The biaxial strain in the (0001) plane is sought at which the density of Ge (P6_3/mmc) comes to 5.14 g/cm³, to within 0.01 g/cm³. Runs use r2SCAN with VASP. The entries for this crystal cover -0.75, 0, +0.75 and +1.5 % and no other settings.

At 0 %, the starting point, the result is 5.27 g/cm³. The last result is too high. As stretching a crystal usually lowers its density, the next candidate is +0.75 %, whose run gives 5.21 g/cm³. By linear estimate from the last two runs, the target lies near +1.63 %. The run at +1.5 %, the closest setting available, gives 5.14 g/cm³. This value is close enough to 5.14 g/cm³, so no further runs are needed. Total: three runs.